A minimum direct gap of 0.942 eV, within 0.100 eV, is the target of this search among 10 crystals that contain nitrogen. For each candidate, the minimum direct gap is obtained from a separate PBE+D3(BJ) calculation in VASP. Relaxed structures from PBEsol served as input for the calculations reported here. The following table gives the known mean atomic mass of every candidate.

```
candidate  structure  mean atomic mass (u)
K2PNO6            Pm                 21.92
Si3N4          Fd-3m                 20.04
AlN         wurtzite                 20.49
Ga2InN3       Cmc2_1                 49.38
AlGa2N3         P3m1                 34.74
Ge2SiN4          R3m                 32.77
Li2SnN2        P-3m1                 32.12
BaLi4N2     I4_1/amd                 27.59
CsCSN           Pnma                 47.75
AlIn4N5         C2/m                 55.63
```

The choice of candidates is guided by earlier results for crystals that contain nitrogen, in which a higher mean atomic mass mostly goes with a smaller minimum direct gap.

The calculation of AlN is carried out first and gives 4.185 eV. This result is above the target, so a crystal with a higher mean atomic mass is taken next: AlIn4N5, whose mean atomic mass is 55.63 u. It gives 0.949 eV. This crystal is therefore accepted as the one looked for, and the search is concluded.